A target band gap among crystals of space group P-43m that contain antimony

This record follows a search through 11 crystals of space group P-43m that contain antimony for a band gap of 0.46 eV, within 0.04 eV. Each candidate is calculated in turn with LDA, using CP2K. We already have the volume per atom of every candidate from earlier calculations. These values are:

```
candidate  volume per atom (Å³)
In4Sb3As                   32.2
B4Sb3P                     15.7
Al4SbAs3                   23.8
In4SbP3                    27.0
B4SbP3                     12.7
In4Sb3P                    31.4
Al4Sb3As                   26.8
B4SbAs3                    14.3
In4BiSb3                   34.4
In4SbAs3                   29.1
Ga4SbP3                    21.6
```

For crystals of space group P-43m that contain antimony, earlier results suggest that a larger volume per atom usually comes with a smaller band gap, and the search follows this.

Starting with In4BiSb3, we obtain 0.00 eV. Since the value falls short of the target, Al4Sb3As was taken next because of its smaller volume per atom of 26.8 Å³. The result is 0.80 eV. A straight line through the two latest results meets the target at a volume per atom of about 30.0 Å³, so the next candidate is In4SbAs3, at 29.1 Å³. It yields 0.00 eV. A linear estimate from the last two results points to a volume per atom of about 27.8 Å³. The closest candidate left is In4SbP3, at 27.0 Å³. It gives 0.00 eV. The search ends here without a match. Judging by the results so far and the rule that guided the search, the crystal we are looking for should have a volume per atom between 26.8 Å³ and 27.0 Å³, but none of the candidates not yet computed falls in that range. The closest result came from Al4Sb3As, at 0.80 eV.